The question here is which of 10 crystals of space group Cm has a minimum direct gap of 1.301 eV, within 0.030 eV, with the minimum direct gap calculated for one candidate at a time at the HSE06 level in the unnamed plane-wave code. Before these calculations, all structures were relaxed using PBEsol. The mean atomic mass of every candidate is already known and is listed in the following table.

```
candidate   mean atomic mass (u)
Sc3GaP4                       41
Ga3SbAsP                      73
Sc2SiGeO7                     28
Al2In3SbP4                    64
Al2GaInSe6                    71
HfTi3S8                       48
YSc4InN6                      39
Zn4Cd3SnO8                    53
AlBAs2                        47
AlIn5As2P4                    73
```

Earlier results for crystals of space group Cm show that those with a higher mean atomic mass mostly have a smaller minimum direct gap, and this trend guided the choice of candidates.

Calculated first, AlBAs2 has a minimum direct gap of 1.544 eV.

Because the last value is too high, HfTi3S8 is chosen next for its higher mean atomic mass of 48 u, yielding 1.403 eV.

The value lies above the target, which points to a candidate whose mean atomic mass is higher. For Al2In3SbP4, with 64 u, the result is 1.598 eV.

With Al2In3SbP4 the search moves away from the target, which indicates that the mean atomic mass alone does not decide the outcome. Because the last value is too high, Al2GaInSe6 is chosen next for its higher mean atomic mass of 71 u, yielding 1.412 eV.

As the result exceeds the target, the search turns to a crystal with a higher mean atomic mass, namely Ga3SbAsP (73 u), and obtains 1.289 eV.

The crystal thus satisfies the requirement, and the search concluded after five runs.